**The elastic constant C11 across crystals with the zinc-blende structure and how to locate a target value**

Among 9 crystals with the zinc-blende structure, we look for an elastic constant C11 of 104.00 GPa, within 2.00 GPa. The elastic constant C11 of each candidate is calculated in turn, with TPSS in VASP 6.6.1.

Before starting, it helps to look at what is already known. The mean nearest-neighbour distance of each candidate has been calculated before and is given below.

<table>
<tr><th>candidate</th><th>mean nearest-neighbour distance (Å)</th></tr>
<tr><td>InP</td><td>2.5766</td></tr>
<tr><td>AlN</td><td>1.8996</td></tr>
<tr><td>AlSb</td><td>2.6881</td></tr>
<tr><td>GaAs</td><td>2.4740</td></tr>
<tr><td>CdSe</td><td>2.6852</td></tr>
<tr><td>InAs</td><td>2.6691</td></tr>
<tr><td>GaP</td><td>2.3739</td></tr>
<tr><td>AlP</td><td>2.3776</td></tr>
<tr><td>AlAs</td><td>2.4714</td></tr>
</table>

The search is guided by a trend seen in earlier results for crystals with the zinc-blende structure, where a larger mean nearest-neighbour distance mostly goes with a lower elastic constant C11. The first candidate is GaP, and its elastic constant C11 comes out as 127.82 GPa. The result is above the target, so the next candidate should have a larger mean nearest-neighbour distance. We take AlAs, whose mean nearest-neighbour distance is 2.4714 Å, and get 107.49 GPa. Drawing a straight line through the two latest results, we expect the target at a mean nearest-neighbour distance of about 2.4881 Å. We take GaAs, at 2.4740 Å, and obtain 103.36 GPa. So this crystal fits the target within the tolerance, and we stop here.